We search 12 crystals that contain fluorine for a band gap of 1.36 eV, allowing 0.10 eV. The candidates are calculated one after another with LDA, using VASP. The geometry of each crystal was taken from a previous relaxation with PBE+D3(BJ).

The following table gives the known mean atomic mass for each candidate.

```
candidate,mean atomic mass (u)
GeF2 (Pnma),36.88
CaSnF4 (P4/nmm),39.13
BiSbN2F2 (C2/c),66.12
SbI3F8 (P-1),54.54
Ag5I2F3 (Immm),85.01
CaBiS2F (P4/nmm),66.44
ZrHfF8 (P2),42.17
TaSbF8 (P2/m),45.47
SrBiS2F (P4/nmm),75.94
BaBiS2F (P4/nmm),85.89
CuHClF (R3m),29.75
TiBr2F2 (Cmmm),49.13
```

For crystals that contain fluorine, earlier results show that mean atomic mass and band gap mostly move in opposite directions: a higher mean atomic mass usually means a smaller band gap. The choice follows from this.

For the first candidate, SrBiS2F, the calculation gives 0.75 eV. This is too low, so the next candidate should have a lower mean atomic mass: CaBiS2F, with 66.44 u. It gives 0.70 eV. Contrary to expectation, the result for CaBiS2F lies further from the target. The mean atomic mass is only a rough guide, and we continue. Since the value is too low, we choose SbI3F8, whose mean atomic mass is lower, at 54.54 u. Its result is 1.36 eV. This is the crystal we were looking for, so the search ends here.